The question is at which pressure the volume per atom of SrTiO3 (P4mm) reaches 11.470 Å³, within 0.020 Å³. Calculations with PBEsol in VASP 6.6.1 answer it. Runs can be carried out at 0, 1.5, 3 and 6 GPa and at no other settings.

We begin with a run at 0 GPa. This gives 11.841 Å³.

The last value was too high. It is known that pressure lowers the volume per atom. We therefore try 1.5 GPa. With this setting the result is 11.736 Å³.

Drawing a straight line through the last two results gives about 5.3 GPa for the target. The nearest setting available is 6 GPa. It yields 11.472 Å³.

That meets the target of 11.470 Å³. No further runs are needed.